## Which biaxial strain in the (100) plane brings AlW2Mo3 (Pm) to the target density?

Here we search for the biaxial strain in the (100) plane at which the density of AlW2Mo3 (Pm) equals 12.154 g/cm³ to within 0.020 g/cm³, using PBEsol in VASP 6.6.1. We can only run the calculation at -1, 0, +1 and +2 %.

Our first run is at 0 % and gives 12.307 g/cm³. With the value too high at this point, the physics helps: stretching a crystal usually lowers its density. Following that, the next setting is +1 %, which gave 12.159 g/cm³. The run at +1 % gives 12.159 g/cm³, which meets the target. The search took two runs.